Locating a target volume per atom among crystals of two elements

Suppose we need a crystal with a volume per atom of 12.79 Å³, within 0.80 Å³, from a set of 12 crystals of two elements. Calculations with r2SCAN+rVV10 in VASP are done for one candidate after another. For each candidate, the mean atomic mass is known in advance, as listed here.

```
candidate   structure  mean atomic mass (u)
PtRu2       CdI2 type                 132.4
TiMo3           Fm-3m                  83.9
HfS2             R-3m                  80.9
Cs2S3          Cmc2_1                  72.4
VCr3            Fm-3m                  51.7
V3Ag       Cu3Au type                  65.2
Pt2Rh          I4/mmm                 164.4
PbI2             P3m1                 153.7
PtPb2           P-3m1                 203.2
ZrIn3      Cu3Au type                 108.9
PdPb2          I4/mcm                 173.6
Ge3N4          P6_3/m                  39.1
```

Earlier results help here. Among crystals of two elements, those whose mean atomic mass is higher mostly have a volume per atom that is larger, and this guides the choice.

For PtRu2, the first candidate, the result is 14.10 Å³. The value lies above the target, so the next candidate should have a lower mean atomic mass. We choose TiMo3 (83.9 u) and obtain 15.53 Å³. The result for TiMo3 moved away from the target, against the rule of thumb, so the mean atomic mass is evidently not all that matters. Being above the target, this points to a lower mean atomic mass, so we try Cs2S3 at 72.4 u. It yields 33.48 Å³. Contrary to the rule of thumb, Cs2S3 takes us further from the target. The mean atomic mass alone does not decide the outcome. Being above the target, this points to a lower mean atomic mass, so we try Ge3N4 at 39.1 u. It yields 12.53 Å³. This crystal is the one we were looking for, found after four runs.